YNbO4 (P-4m2): search over pressure for a target volume per atom

The question was at which pressure the volume per atom of YNbO4 (P-4m2) came to 11.15 Å³, within 0.02 Å³. This was answered by PET-MAD-S 1.6 calculations in UPET. Runs were possible only at 0, 2, 4 and 6 GPa.

The series began at 0 GPa, with a result of 11.40 Å³. Since the value was too high and pressure lowers the volume per atom, the setting was moved to 2 GPa. That run gave 11.27 Å³. A linear estimate placed the target at about 3.8 GPa. The run was made at 4 GPa instead, as the nearest possible setting, and gave 11.15 Å³. This result was close enough to the target of 11.15 Å³, within the tolerance, and the search was finished.